This memo tracks a search on Co2Ni3Si10 (I4/mmm). The biaxial strain in the (001) plane is varied until the density is 4.927 g/cm³ within 0.007 g/cm³. All runs use PET-OMat-S in UPET 0.3.1. The run grid is fixed at -4.5, -3, -1.5 and 0 %. Points between these settings cannot be run.

Run 1 at 0 % gives 4.883 g/cm³. The last result was too low. The next step follows because stretching a crystal usually lowers its density. It is -1.5 %, which gives 4.932 g/cm³. 4.932 g/cm³ at -1.5 % is close enough to 4.927 g/cm³. The search ends after two runs. Between the runs, the interpolated setting for 4.927 g/cm³ is about -1.35 %.